## Adjusting pressure to reach a set lattice parameter a for Ru (hcp)

The lattice parameter a of Ru (hcp) is to be brought to 2.698 Å (tolerance 0.002 Å) by varying the pressure. Each run uses PET-OMat-S in UPET. The calculations can be done at 0, 4, 8 and 16 GPa and at no other settings.

The first calculation, at 0 GPa, yields 2.723 Å. So far the value is too high. The next run uses 8 GPa, chosen because pressure usually shortens the lattice parameters. It gives 2.698 Å. The target was 2.698 Å, and this result is within tolerance. Done.